Locating the pressure at which Si5Ge2 (Cm) reaches a set mean nearest-neighbour distance

Target: a mean nearest-neighbour distance of 2.351 Å for Si5Ge2 (Cm), give or take 0.001 Å. The setting to find is the pressure. Calculations are done with MACE-MPA-0 in MACE 0.3.16. The available settings are 0, 1, 2 and 3 GPa. There are no runs at any other setting.

We start at 1 GPa. That gives 2.367 Å. We know that pressure usually brings the atoms closer together. With the current value too high, that points to 3 GPa, and the run there gives 2.351 Å. That is within the tolerance, so the search stops here.